I look for a volume per atom of 11.57 Å³, within 0.50 Å³, among 11 crystals of two elements. Each candidate is calculated separately with optB88-vdW in VASP 6.6.1. The table gives the known mean atomic mass of every candidate.

| candidate | structure | mean atomic mass (u) |
|---|---|---|
| Cu2O | antifluorite | 47.70 |
| Zr3Cu | Cu3Au type | 84.30 |
| Ni3Sn | Fm-3m | 73.70 |
| Ta3Rh | Pm-3n | 161.44 |
| TlI | rock salt | 165.64 |
| ScCu | CsCl type | 54.25 |
| InAs | NiAs type | 94.87 |
| Ta3Pt | Pm-3n | 184.48 |
| GaAs | zinc blende | 72.32 |
| NiBi | NiAs type | 133.84 |
| BeO | wurtzite | 12.51 |

For crystals of two elements, I know from earlier results that the volume per atom is mostly larger when the mean atomic mass is higher. I pick candidates accordingly. I begin with Ni3Sn and get a volume per atom of 13.04 Å³. Too high. Moving to a lower mean atomic mass, the next choice is GaAs (72.32 u), which yields 23.65 Å³. Against expectation, GaAs ends up further from the target. Other things besides the mean atomic mass matter. I carry on. To bring the value down, BeO is calculated (mean atomic mass 12.51 u, lower): 6.98 Å³. A linear estimate gives a mean atomic mass of about 28.98 u. Among the remaining candidates, Cu2O is closest with 47.70 u. It gives 11.42 Å³. This crystal fits, which ends the search.